Question: at which thickness of a film with (110) faces does the surface energy of AlN (rock salt) reach 3.435 J/m², within 0.005 J/m²? Calculations with PBEsol in VASP 6.6.1 answer it. Runs are available only at 4.3, 10, 15.7 and 21.5 Å.

First run: 4.3 Å, giving 3.724 J/m². The first run used the setting at the end of the range, and its value was too high. Only settings on one side remain. The next run uses 10 Å and gives 3.434 J/m². This meets the target of 3.435 J/m². No further runs.